Calculations with GPAW at the PBEsol level were used to find the biaxial strain in the (0001) plane for which the density of Cu2AgSn (P-6m2) lies within 0.020 g/cm³ of 8.528 g/cm³. I could run the calculations only at the following settings: -1.6, -0.8, 0, +0.8 and +1.6 %.

A first run at 0 % resulted in 8.443 g/cm³. The last result was too low, and because stretching a crystal usually lowers its density, the following run used -1.6 %. It returned 8.595 g/cm³. From a straight line through the previous two runs, I estimated about -0.89 %. The nearest setting available was -0.8 %, where the value came out as 8.522 g/cm³. This is within the tolerance, so the search ended there after three runs.